Choosing the strain along [110] under uniaxial stress for a set mean nearest-neighbour distance in Si3Ge5Sn2 (I-4m2)

At which strain along [110] under uniaxial stress does the mean nearest-neighbour distance of Si3Ge5Sn2 (I-4m2) reach 2.4597 Å, within 0.0004 Å? Calculations with PBEsol in VASP answer this. Results can be obtained at -2.4, -1.6, -0.8 and 0 % only.

The first run, at 0 %, gives 2.4624 Å. So far the value is too high. It is known that stretching a crystal usually moves its atoms apart. This points to -1.6 % as the next setting. The result is 2.4566 Å. Joined by a straight line, the last two runs reach the target at about -0.74 %. So the next run is at -0.8 %, the nearest setting available. It gives 2.4594 Å. This meets the target of 2.4597 Å. The search took three runs.